# The biaxial strain in the (0001) plane at which WMoN2 (P-6m2) reaches a target volume per atom

The question here is which biaxial strain in the (0001) plane gives WMoN2 (P-6m2) a volume per atom of 10.41 Å³, within 0.03 Å³. We calculate the volume per atom with BLYP, using Quantum ESPRESSO 7.5. Only the settings -2, -1, 0, +1 and +2 % are open to us for calculations.

We start at 0 % and obtain 10.71 Å³. So far the result is too high. We know that stretching a crystal usually gives it more volume. This points to -2 %, which yields 10.43 Å³. Since the value is within the tolerance, the search ends.